### Screening crystals of three elements by volume per atom

This search looked for a volume per atom of 11.8 Å³, within 1.0 Å³, among 14 crystals of three elements. The volume per atom was computed candidate by candidate with LDA in SIESTA 5.4.2.

The table below gives the known mean atomic mass of every candidate.

```
candidate                  mean atomic mass (u)
Hf2TiSi6 (C222)                            63.7
AlCuH4 (Cmmm)                              15.8
CaNbO3 (cubic perovskite)                  36.2
Zn3SeS2 (Imm2)                             56.5
AgBiO2 (P6_3/mmc)                          87.2
NaLiCl2 (P4/mmm)                           25.2
Ca2BiI (P3m1)                             104.0
Hg5Te4Se (Imm2)                           159.2
CdHgS2 (R3m)                               94.3
NbRuSb (half-Heusler)                     105.2
GaAlAs2 (P3m1)                             61.6
BSbP2 (P-4m2)                              48.6
HfTi3H8 (I4/mmm)                           27.5
WTeSe (P-6m2)                             130.1
```

Earlier data on crystals of three elements linked a higher mean atomic mass with a larger volume per atom in most cases. This relation, limited to crystals of three elements, directed the search. The search began with NbRuSb, which gave 19.0 Å³. Since the value exceeded the target, Hf2TiSi6 was chosen for its lower mean atomic mass of 63.7 u. Its result was 14.9 Å³. A straight line through the last two results put the target at a mean atomic mass of about 32.3 u. Of the remaining candidates, CaNbO3 came nearest (36.2 u) and gave 12.4 Å³. With this result inside the tolerance, the crystal was identified and no further candidates were examined. The search used three runs.